The question here is which of 15 crystals that contain mercury has a formation energy of -0.598 eV/atom, within 0.060 eV/atom. We calculate the formation energy for one candidate at a time with r2SCAN in VASP.

We already have the mean atomic mass for each candidate, so we list it here:

| candidate | structure | mean atomic mass (u) |
|---|---|---|
| Zn2CdHgS4 | P3m1 | 71.50 |
| Ag2HgI4 | P-42m | 131.99 |
| AgHgAsO3 | Cc | 71.90 |
| GaCuHg2Se3S | Cc | 100.43 |
| BaHgAsF | P4/nmm | 107.96 |
| Zn5HgSe2S4 | P3m1 | 67.81 |
| MgCd2Hg3S6 | Cm | 86.94 |
| HgAs2O6 | P-31m | 49.60 |
| Cd4Hg4Te6SeS | Pmm2 | 133.04 |
| SrHgO2 | Pnma | 80.05 |
| LaHg | CsCl type | 169.75 |
| HgS | P6_3mc | 116.33 |
| HgPt | P4/mmm | 197.84 |
| MgHgTe2 | Imma | 120.02 |
| Al2HgS4 | I-4 | 54.68 |

For crystals that contain mercury, earlier results suggest that the mean atomic mass and the formation energy tend to rise together: a higher mean atomic mass mostly means a higher formation energy. That guides which candidate to try.

Starting with HgPt, we get 0.022 eV/atom. To bring the value down, we choose a crystal with a lower mean atomic mass, namely Cd4Hg4Te6SeS (133.04 u). The result is -0.390 eV/atom. Drawing a straight line through the last two points, the target should be near a mean atomic mass of 100.33 u. We take GaCuHg2Se3S (100.43 u), the nearest one left, and get -0.405 eV/atom. Too high, so the next candidate should have a lower mean atomic mass. We take MgCd2Hg3S6 (86.94 u) and get -0.633 eV/atom. The result falls inside the tolerance, so this crystal is the one we were after.